## Determination of the thickness of a film with (001) faces required for a target ionisation energy in ScN (rock salt)

The ionisation energy of ScN (rock salt) was calculated with VASP at the PBE level for several values of the thickness of a film with (001) faces, until a value of 3.54 eV was reached within 0.01 eV. No runs are possible at settings other than 4.5, 6.8, 9 and 11.3 Å.

A value of 3.35 eV resulted from the initial run at 4.5 Å. The first run was performed at an end of the range of settings and fell short of the target. The remaining candidates therefore lay on one side only, and the calculation was repeated with 9 Å, giving 3.52 eV. A further step in the same direction was taken to 11.3 Å, because the previous one had fallen short. This gave 3.55 eV. This result agrees with the target within the tolerance, so that no further runs were required.